# Finding the pressure that gives ThFe2 (cubic Laves) a chosen mean nearest-neighbour distance

At which pressure does the mean nearest-neighbour distance of ThFe2 (cubic Laves) reach 2.7038 Å, within 0.0050 Å? We answer this with r2SCAN calculations in the unnamed code. Our calculations admit no settings other than 0, 3, 6, 9 and 12 GPa.

A first calculation at 0 GPa returns 2.7965 Å. The value so far is too high. Since pressure usually brings the atoms closer together, the next run moves to 3 GPa, which gives 2.7686 Å. The last two runs, joined by a straight line, point to roughly 10.0 GPa. We choose 9 GPa, the nearest available setting, and find 2.7226 Å. From a linear estimate through the last two points, the target lies at about 11.5 GPa. At 12 GPa, the closest available setting, the calculation gives 2.7037 Å. This lies within the tolerance, and the search ends after four runs.